So, for InSb (wurtzite): which strain along [1-100] under uniaxial stress brings its transverse strain to 0.24 %, to within 0.04 %? We'll work it out with LDA, using SIESTA. The runs are limited to -1.5, -0.75, +0.75 and +1.5 %, with nothing in between.

Our first run is at +1.5 %, and it comes out at -0.43 %. So far the result is too low. The physics helps here: a crystal that is stretched in one direction usually shrinks across it. Following that, we pick +0.75 %, which comes out at -0.23 %.

The linear estimate from the last two runs puts the target at about -1.01 %. At -0.75 %, the nearest option, we get 0.22 %. This is close enough to 0.24 %, within the tolerance, so the search is done after three runs.